## Ga3InSb2AsP (Cm): share of Ga replaced by Al required for a given density

Calculations with PBEsol in the unnamed code were used to find at which share of Ga replaced by Al the density of Ga3InSb2AsP (Cm) came to 5.372 g/cm³, within 0.050 g/cm³. Calculations could be carried out only at 0, 33.3, 66.7 and 100 %.

The run at 100 % came first and gave 4.285 g/cm³. At the outermost setting, the first run had returned a value below the target. The search continued on the one remaining side with 33.3 %, which gave 4.997 g/cm³. The last step had gone the right way but not far enough, so the next run was made further on, at 0 %. It gave 5.343 g/cm³. With this value inside the tolerance, the search was complete after three runs.

The runs were entered in the following table in the order in which they were performed.

| share replaced (%) | density (g/cm³) |
|---|---|
| 100 | 4.285 |
| 33.3 | 4.997 |
| 0 | 5.343 |